Solving for the biaxial strain in the (001) plane at which SiO2 (I-42d) reaches a target density

The biaxial strain in the (001) plane is varied for SiO2 (I-42d). The aim is a density of 2.323 g/cm³, with a tolerance of 0.010 g/cm³. VASP computes each run with r2SCAN. Only the following settings can be computed: -3, -1.5, 0, +1.5 and +3 %.

A run at 0 % comes first. It returns 2.212 g/cm³. The value so far is too low. We know that stretching a crystal usually lowers its density. The next setting is therefore −1.5 %. It gives 2.267 g/cm³. A linear estimate puts the target at about −3.0 %. The closest setting we can use is −3 %. This yields 2.324 g/cm³. That lies within the tolerance. The search took three runs.